The task is to find the thickness of a film with (10-10) faces at which CdSe (wurtzite) has an electron affinity of 4.46 eV, to within 0.02 eV. The calculations use PBE+D3(BJ) in SIESTA 5.4.2. A relaxation with PBEsol preceded these calculations and provided the crystal structures. Only the following settings are available for runs: 7.4, 11.2, 14.9 and 18.6 Å.

A first calculation at 11.2 Å yields 4.34 eV. This is too low, and one run cannot tell us which way to go. A second run at 18.6 Å gives 4.55 eV.

The results at 11.2 Å and 18.6 Å bracket the target. A run at 14.9 Å, between the two, yields 4.47 eV. That is within the tolerance, and the search is complete.